# Screening crystals of space group Pm for a given band gap

Which of 11 crystals of space group Pm has a band gap of 0.86 eV, within 0.10 eV? We answer this by calculating the band gap of one candidate after another with LDA in Quantum ESPRESSO. The crystal structures had been relaxed with r2SCAN before these calculations.

The table below gives the known mean atomic mass for every candidate.

| candidate | mean atomic mass (u) |
|---|---|
| Al4AsP3 | 34.5 |
| La3Y3Ta2O14 | 57.7 |
| Si5SnN8 | 26.5 |
| Ni3PtSi3Ge | 66.0 |
| AlGa4In3Sb8 | 101.5 |
| Al3GaPN3 | 28.0 |
| AlGa4In3As8 | 78.1 |
| Al4PN3 | 22.6 |
| CoPd3Pt4Si8 | 86.4 |
| AlGa4In3P8 | 56.1 |
| HfWO5 | 63.2 |

For crystals of space group Pm, earlier results indicate that the band gap is mostly smaller where the mean atomic mass is higher. This trend guides the search.

We start with CoPd3Pt4Si8, which gives 0.00 eV. This is below the target, so a crystal with a lower mean atomic mass is next: Ni3PtSi3Ge, with 66.0 u. It gives 0.00 eV. Being below the target, the result calls for a lower mean atomic mass. The next candidate, AlGa4In3P8 at 56.1 u, gives 0.67 eV. The value is too low. We therefore turn to Al4AsP3, whose mean atomic mass is lower at 34.5 u, and obtain 1.60 eV. No untried candidate has a mean atomic mass in the interval from 34.5 u to 56.1 u, which is where the results and the search rule locate the wanted crystal. The search therefore stops here. The nearest result was that of AlGa4In3P8, 0.67 eV.